Among 14 crystals that contain tellurium, a crystal is sought whose Debye temperature equals 204.6 K to within 5.0 K. Candidates are calculated one after the other with PET-OMat-S in UPET. Values of the volume per atom, known from earlier calculations, are tabulated below for all candidates.

```
candidate       structure  volume per atom (Å³)
NiCuTeSe              R3m                  17.8
Mg3HgTe2Se2          Pmmm                  25.0
SnTe            rock salt                  32.8
MgZnCd2Te4           Pmm2                  34.1
Sn2Pb2TeSe2S       P4/mmm                  29.7
AlInAg2Te4            I-4                  33.2
Pb8TeSe3S4             Pm                  29.1
Hf5TiTe6            P-62m                  23.3
Mg7Te5Se2             R3m                  32.3
CdSnTeSe             P3m1                  35.5
MgZnHg3Te5           Imm2                  34.8
CsFeTe2              C2/c                  39.3
MgTe          zinc blende                  34.5
CdHg5Te6               Pm                  37.0
```

Earlier results for crystals that contain tellurium show that those with a larger volume per atom mostly have a lower Debye temperature. This guides the choice of candidates.

The first candidate is Mg7Te5Se2, whose Debye temperature comes out as 195.4 K. With the value too low, Sn2Pb2TeSe2S is chosen next for its smaller volume per atom of 29.7 Å³. Its result is 192.2 K. The value obtained for Sn2Pb2TeSe2S departs from the target rather than approaching it. This shows that the volume per atom is not the only relevant factor, and further candidates are considered. With the value too low, Pb8TeSe3S4 is chosen next for its smaller volume per atom of 29.1 Å³. Its result is 187.8 K. The result for Pb8TeSe3S4 does not follow the rule of thumb, as it moved away from the target. The volume per atom is therefore not all that matters, and the search is continued. Since the value is too low, a candidate with a smaller volume per atom follows, namely Mg3HgTe2Se2 with 25.0 Å³. The calculation gives 201.4 K. The search is complete, since this crystal meets the target, 204.6 K.